# A step-by-step screen of crystals of space group Cm for a wanted effective hole mass

This search asks which of 13 crystals of space group Cm reaches an effective hole mass of 0.735 mₑ, with a tolerance of 0.050 mₑ. The calculations use PBE in the unnamed code and treat the candidates one by one. The table below lists the band gap of all candidates, taken from calculations done earlier.

```
candidate     band gap (eV)
AlInSbP                0.42
Al3GaSbAs2P            0.56
Zn3Be2Te3S2            0.50
HfCdO3                 2.06
CdPb4Te2Se3            0.64
Sc2Sn2Te5              0.53
Zn4Te2SeS              0.93
Cd2Pb3Te3Se2           1.09
Si2GeSn3C6             1.08
Mg7HgSe2S6             1.86
AlGa2B3P6              0.54
Na4SiGeO6              3.28
Al3InSb2P2             0.84
```

We can let earlier results guide the search. Among crystals of space group Cm, those with a larger band gap have mostly also shown a larger effective hole mass.

We begin with Al3InSb2P2, whose effective hole mass comes out as 0.188 mₑ.

Since the result is too low, the next candidate should have a larger band gap. Cd2Pb3Te3Se2, at 1.09 eV, gives 0.682 mₑ.

The result is too low. Following our rule, we turn to Mg7HgSe2S6, which has a larger band gap of 1.86 eV, and obtain 0.720 mₑ.

So this is the crystal we were looking for, with a result close enough to 0.735 mₑ. The search took three runs.